The biaxial strain in the (0001) plane at which Cd2TeSe (R3m) reaches a target density

At which biaxial strain in the (0001) plane does the density of Cd2TeSe (R3m) come to 5.581 g/cm³, within 0.020 g/cm³? Calculations with PBE in VASP are used to answer this. Calculations are available only at the following settings: -2.4, -1.2, 0, +1.2 and +2.4 %.

The first setting tried is 0 %, and the value there is 5.432 g/cm³.

It is known that stretching a crystal usually lowers its density. With the current value too low, the next run therefore uses -1.2 % and returns 5.512 g/cm³.

On a straight line through the two latest runs, the target falls at about -2.2 %. At -2.4 %, the nearest setting, the value is 5.593 g/cm³.

That is close enough to 5.581 g/cm³, and no further runs are made. In total three runs were needed.

For reference, the runs described above are tabulated here in the order in which they were performed.

```
strain (%),density (g/cm³)
0,5.432
-1.2,5.512
-2.4,5.593
```